At which strain along the line at right angles to a shortest lattice vector under uniaxial stress does the mean nearest-neighbour distance of In2TeSe (single layer) come to 2.692 Å, within 0.001 Å? Calculations with LDA in GPAW 26.7.0 answer this. Runs are possible at -2, -1, 0, +1 and +2 % only.

The search begins at +2 %, which yields 2.700 Å. The current value is too high. It is known that stretching a crystal usually moves its atoms apart. This points the search to 0 %, and the run there gives 2.697 Å.

The last step moved the right way but not far enough, so the next run goes further, to -1 %. It gives 2.692 Å. This meets the target of 2.692 Å within the tolerance, so no further run follows.